Here we have 12 crystals of space group C2 that contain phosphorus, and we look for one with a formation energy of -0.45 eV/atom, within 0.02 eV/atom. The formation energy is calculated for one candidate at a time with PBEsol in VASP.

Before we start, the table shows the known mean atomic mass of every candidate.

```
candidate      mean atomic mass (u)
Sc2In2P3F3                     46.9
AlGa2P3                        43.2
AlIn3Sb2P2                     84.6
Hg2GeSnAs2P2                  100.5
Cd2Ge2Sb3P                     95.8
Cd2Ge2As3P                     78.2
Zn2Cu2SiSn3P8                  55.6
LiAgP2Se6                      65.1
AlAgAs2P2                      57.8
AlGa2InP4                      50.6
Cd2Ge2Bi3P                    128.5
Zn3SiGe2P6                     46.3
```

Earlier results for crystals of space group C2 that contain phosphorus show that those with a higher mean atomic mass mostly have a higher formation energy. We use this to guide our choice.

1. We start with LiAgP2Se6. Its formation energy comes out as -0.23 eV/atom.
2. The value is above the target. We move to a lower mean atomic mass and pick Zn2Cu2SiSn3P8, with 55.6 u, which gives -0.11 eV/atom.
3. The value for Zn2Cu2SiSn3P8 went the wrong way, even though its mean atomic mass suggested otherwise. So the mean atomic mass is not all that counts, and we continue. We are above the target, which points to a lower mean atomic mass. The next candidate is AlGa2P3, with a mean atomic mass of 43.2 u, and it gives -0.46 eV/atom.

This crystal meets the target of -0.45 eV/atom, so no more candidates need to be checked. In total the search took three runs.